# Selection of a crystal with a given band gap from crystals of four elements

Among 12 crystals of four elements, one with a band gap of 2.072 eV ± 0.200 eV is to be found. G0W0@PBEsol calculations in VASP 6.6.1 are made for one candidate at a time. The calculations were done on structures that had previously been relaxed with PBEsol. The mean atomic mass is already known for each candidate and is listed below.

| candidate | structure | mean atomic mass (u) |
|---|---|---|
| AlGaHgS4 | I-4 | 61 |
| Sr2ZrSnO6 | Pmm2 | 48 |
| LaMg2SbO6 | R-3 | 41 |
| Sc2AlGaO6 | R3 | 28 |
| In2BAsP2 | Imm2 | 63 |
| LaAl2GaO6 | R3 | 36 |
| BaSrZr2O6 | R3m | 50 |
| CaZnC2O6 | R-3 | 23 |
| Zn2Cd2SeS3 | P3m1 | 66 |
| Sc2AlInN4 | P4/mmm | 36 |
| Y2ScInN4 | P2/m | 49 |
| YScSi2O7 | C2 | 27 |

The candidates were chosen with the help of a trend seen in earlier results for crystals of four elements: where the mean atomic mass is higher, the band gap is mostly smaller.

First, LaAl2GaO6 is tried, giving 5.902 eV.

With the result above the target, AlGaHgS4 is calculated next, as its mean atomic mass of 61 u is higher. This yields 2.915 eV.

Since the value is too high, a higher mean atomic mass is looked for. Zn2Cd2SeS3 (66 u) is chosen and gives 2.105 eV.

The search is complete at this point. The crystal sought is this one, found after three runs.